This search looks for the share of In replaced by Al that gives InN (wurtzite) a band gap of 1.102 eV, within 0.200 eV. All runs use PBEsol in VASP. The available settings are 0, 25, 50, 75 and 100 %, and no others can be run.

Our first run is at 25 %, with a result of 0.362 eV. The value is too low, but one run does not show the direction. We try 50 % next and get 1.189 eV.

The target of 1.102 eV is met within the tolerance, and the search ends here. For reference, interpolation between the runs gives about 47.4 % for exactly 1.102 eV.